The aim is to find the biaxial strain in the (001) plane at which the volume per atom of SnSiO4 (P2_1) comes to 19.24 Å³, within 0.04 Å³. Calculations with PBE in CP2K 2026.2 are used for this. Only the settings 0, +1, +2 and +3 % are available for runs.

The search begins at 0 %, with a result of 18.47 Å³. The value obtained is too low. Physically, stretching a crystal usually gives it more volume. The search accordingly proceeds to +1 %, with a result of 18.73 Å³. The last two runs, joined by a straight line, point to about +3.0 %. At +3 %, the nearest setting available, the result is 19.26 Å³. This value meets the tolerance, and no further runs are needed.